The question here is at which share of Sn replaced by Ga the lattice parameter c of BaSn5 (P6/mmm) comes to 7.25 Å, to within 0.01 Å. Calculations with PBEsol in SIESTA are used to find it. The settings open to us are limited to 0, 20, 60, 80 and 100 %, so only these can be considered.

A first run at 0 % gives a value of 7.07 Å.

Since the first run sat at an extreme setting and gave too low a value, only one direction is left to search. The next run used 20 %. It gave 7.09 Å.

Since the last step went the right way without going far enough, we take 60 %, further along. It yields 7.10 Å.

The last step went the right way but not far enough, so we go further, to 80 %. This gives 7.21 Å.

The direction was right, but the target is not yet reached. Going on to 100 %, we obtain 7.25 Å.

This is within the tolerance, so the search ends here.

All runs described above are summarised in the next table, in the order in which they were made.

| share replaced (%) | c (Å) |
|---|---|
| 0 | 7.07 |
| 20 | 7.09 |
| 60 | 7.10 |
| 80 | 7.21 |
| 100 | 7.25 |